RbNiCl3 (P6_3/mmc): finding the biaxial strain in the (0001) plane that gives the wanted density

At what biaxial strain in the (0001) plane does RbNiCl3 (P6_3/mmc) get a density of 3.220 g/cm³, within 0.006 g/cm³? Calculations with SevenNet-l3i5 in SevenNet answer that. Runs were only possible at -2.25, -1.5, -0.75 and 0 %, so the answer is limited to those points.

A first run at -0.75 % yields 3.263 g/cm³. Here the physics helps: stretching a crystal usually lowers its density. With the current value too high, the search moves to 0 %, giving 3.222 g/cm³. That matches 3.220 g/cm³ within tolerance, so the search is done.